Which of 11 crystals of space group P6_3/mmc has a volume per atom of 25.4 Å³, within 0.5 Å³? The volume per atom is calculated for one candidate at a time. The calculations use r2SCAN+rVV10+SOC in the unnamed plane-wave code.

The mean atomic mass is already available for all candidates. The table gives it.

```
candidate  mean atomic mass (u)
MoSe2                      84.6
MoTe2                     117.0
WSe2                      113.9
InTe                      121.2
WTe2                      146.3
InS                        73.4
WS2                        82.7
MoS2                       53.4
ScInS2                     56.0
WO2                        71.9
InSe                       96.9
```

The choice is guided by earlier results. In crystals of space group P6_3/mmc, the mean atomic mass and the volume per atom mostly rise together. A higher mean atomic mass points to a larger volume per atom. The first candidate is MoS2. Its volume per atom comes out at 18.1 Å³. The result is below the target. A crystal with a higher mean atomic mass is needed. MoSe2 has a mean atomic mass of 84.6 u, and it gives 20.6 Å³. A linear estimate points to a mean atomic mass of roughly 144.5 u. Of the remaining crystals, WTe2 is closest, with 146.3 u. The calculation gives 25.7 Å³. This crystal meets the target of 25.4 Å³. The search is complete.